Finding a crystal with the right formation energy among crystals of space group P3m1 that contain nitrogen

The question here is which of 11 crystals of space group P3m1 that contain nitrogen has a formation energy of -0.2967 eV/atom, within 0.0600 eV/atom. We calculate the formation energy one candidate at a time with PBEsol in the unnamed plane-wave code. We start from what earlier calculations tell us about the volume per atom of each candidate:

```
candidate	volume per atom (Å³)
Al2In4Sb5N	29.304
ZrTiCrN3	9.793
Hf5TaCN5	11.381
ZrTiMoN3	10.273
GaInAsN	18.596
ZrTiWN3	10.292
ScIn5N6	15.235
TaVN	11.808
HfAlCN	11.017
Hf2TaC2N	11.568
Zr4Ta3VC4N4	11.451
```

To choose the next candidate, we lean on earlier results for crystals of space group P3m1 that contain nitrogen, which show that those with a larger volume per atom mostly have a higher formation energy. Our first choice is ZrTiCrN3, and we get -1.4138 eV/atom. This is below the target. The next crystal is GaInAsN, whose volume per atom of 18.596 Å³ is larger. It gives 0.1828 eV/atom. Linearly, the last two results point to a volume per atom near 15.952 Å³. The closest candidate still open is ScIn5N6 at 15.235 Å³, which gives -0.2849 eV/atom. This is the crystal we were looking for, so the search ends here.